## Y2Cl3 (C2/m): biaxial strain in the (001) plane needed for a chosen band gap

For Y2Cl3 (C2/m), the biaxial strain in the (001) plane is varied until the band gap is 1.242 eV within 0.005 eV. Each run is an HSE06@PBE calculation in GPAW 26.7.0. Geometries come from an earlier relaxation with PBE. Calculations are available at 0, +1.2, +2.4 and +3.6 % and at no other settings.

Run one is at 0 % and gives 1.258 eV.

+1.2 % comes next, because the first run, made at an extreme setting, gave too high a value and left settings on one side only. Result: 1.232 eV. The target of 1.242 eV is bracketed by 0 % and +1.2 %, adjacent settings whose results both fall outside the tolerance. The nearer one is +1.2 % (1.232 eV). By straight-line interpolation the target would be reached at about +0.7 %.